### Searching films that contain selenium for a target ionisation energy

Candidates: 10 films that contain selenium. Wanted: an ionisation energy of 6.2 eV, tolerance 0.1 eV. The ionisation energy is computed candidate by candidate with PBEsol in VASP 6.6.1. The following table gives the band gap of each candidate. All values come from earlier calculations.

| candidate | crystal structure | film | band gap (eV) |
|---|---|---|---|
| PdPtSe4(001) | P2_1/c | 11.8 Å | 0.18 |
| Zn4SeS3(010) | Cm | 5.8 Å | 2.65 |
| Zn3Te2Se(100) | Imm2 | 8.4 Å | 1.85 |
| SnPb2Te2Se(100) | Imm2 | 4.4 Å | 0.72 |
| MgCdSe2(11-20) | P3m1 | 4.3 Å | 2.54 |
| Cd3Hg2Se5(100) | I-4m2 | 8.7 Å | 0.95 |
| ZrHfSe4(100) | I-4m2 | 7.9 Å | 0.38 |
| HfSe2(001) | P2_1/c | 12.9 Å | 0.90 |
| Pb4TeSe2S(100) | I4/mmm | 6.2 Å | 1.00 |
| MgZn3Se2S2(11-20) | P3m1 | 7.8 Å | 2.41 |

Guide for this search: among films that contain selenium, those with a larger band gap mostly have a higher ionisation energy. This comes from earlier results.

Starting candidate: HfSe2(001), with 5.4 eV. The result is below the target. Zn3Te2Se(100) has a larger band gap (1.85 eV) and is tried next. It gives 5.3 eV. The rule of thumb fails for Zn3Te2Se(100). Other factors besides the band gap matter. The search continues. To raise the result, the search moves to a larger band gap: MgCdSe2(11-20), with 2.54 eV, gives 6.1 eV. This is the crystal that was looked for. The search ends here.